This search determines the isotropic strain that gives BaTiO3 (cubic perovskite) a shortest interatomic distance of 1.93 Å within 0.01 Å. Each run is a PBE calculation in the unnamed plane-wave code. Results can be obtained for -3.81, -2.03, 0 and +1.47 %, and for no setting in between or beyond.

A first run at 0 % yields 2.01 Å. So far the result is too high. It is known that stretching the lattice lengthens the bonds. This points to -3.81 % as the next setting, and it gives 1.93 Å. This meets the target within the tolerance. The search ends after two runs.